### Minimum direct gap among crystals of space group R-3m

We look for a crystal with a minimum direct gap of 5.368 eV, allowing 0.200 eV. There are 13 candidates, all crystals of space group R-3m. The calculations use HSE06 in the unnamed plane-wave code, one candidate at a time. Relaxation of the structures was done earlier, with PBEsol. The candidates and their known mean atomic mass are listed here.

```
candidate    mean atomic mass (u)
CoAgO2                         50
Cs4HfGeCl12                    67
ZnPb6Te7                      157
LiScS2                         29
Zr3HfO8                        48
Sr3V2O8                        38
SiC4                           15
NaScSe2                        56
LiAlO2                         16
Cs4GeSnCl12                    64
K4PI                           52
LiYSe2                         63
Zr2Hf2TiO10                    50
```

Earlier results for crystals of space group R-3m help here. In these, the minimum direct gap is mostly smaller when the mean atomic mass is higher.

NaScSe2 is calculated first. Its minimum direct gap is 3.047 eV.

The result is below the target. We pick a crystal with a lower mean atomic mass. This is LiAlO2, at 16 u. It gives 8.430 eV.

The last two results give a straight line. The target lies at a mean atomic mass of about 39 u. Of the candidates left, Sr3V2O8 is closest (38 u). It gives 5.431 eV.

This crystal fits. The search stops here.